## A target electron affinity among sheets that contain tellurium

The question: which of 8 sheets that contain tellurium has an electron affinity of 3.5 eV, within 0.1 eV? We calculate the electron affinity with PBE0@PBE in GPAW, one candidate at a time. The crystal structures had been relaxed beforehand, using r2SCAN+D3(BJ). We start from known values. Earlier calculations give the following band gaps:

| candidate | form | band gap (eV) |
|---|---|---|
| Ga4TeSe3 | 2 layers | 2.7 |
| BiSb3Te3Se3 | 2 layers | 1.2 |
| Bi3SbTe6 | single layer | 1.9 |
| Bi5SbTe9 | single layer | 1.8 |
| Bi2Sb2Te5S | 2 layers | 1.3 |
| BiSb3Te6 | single layer | 1.8 |
| GaTe | single layer | 2.8 |
| Bi2Sb4Te3Se6 | single layer | 1.8 |

Among sheets that contain tellurium, a larger band gap mostly goes with a smaller electron affinity, according to earlier results. That helps us pick the next candidate.

Our first calculation, for Bi2Sb4Te3Se6, gives 4.2 eV.

Too high, so we move to a larger band gap and try GaTe (2.8 eV), which gives 2.9 eV.

Below the target, so we choose Bi3SbTe6, whose band gap of 1.9 eV is smaller, and obtain 3.9 eV.

The value is too high. Going to a larger band gap, the next candidate is Ga4TeSe3 at 2.7 eV, giving 3.2 eV.

Let's close this search. Our rule and the runs so far tell us the right crystal should sit between 1.9 eV and 2.7 eV in band gap. There is no remaining candidate in that interval. Of everything we computed, Ga4TeSe3 came closest, with 3.2 eV.